Among 9 crystals that contain indium, the one with an estimated Vickers hardness of 9.59 GPa, within 0.20 GPa, is sought. The estimated Vickers hardness is calculated for one candidate at a time, with PBEsol in the unnamed plane-wave code.

Earlier calculations give the following values of mean nearest-neighbour distance for the candidates.

```
candidate   structure  mean nearest-neighbour distance (Å)
In6As5P          P3m1                                 2.61
In5As3P2          R3m                                 2.58
Al2In4AsP5       Pmm2                                 2.47
AlIn3Sb3P         R3m                                 2.59
GaIn3As2P2       Amm2                                 2.49
Ga3In2AsN4         P1                                 2.05
AlGaInN3       P6_3mc                                 1.94
GaIn2P3          Imm2                                 2.42
GaIn5SbP5        Pmm2                                 2.54
```

The choice is guided by earlier results for crystals that contain indium. In these, a larger mean nearest-neighbour distance mostly went with a lower estimated Vickers hardness. First, GaIn2P3 is calculated. The result is 5.68 GPa. The result is too low. A smaller mean nearest-neighbour distance is therefore sought. Ga3In2AsN4 is chosen (2.05 Å), and it gives 9.68 GPa. With this crystal, the search is complete after two runs.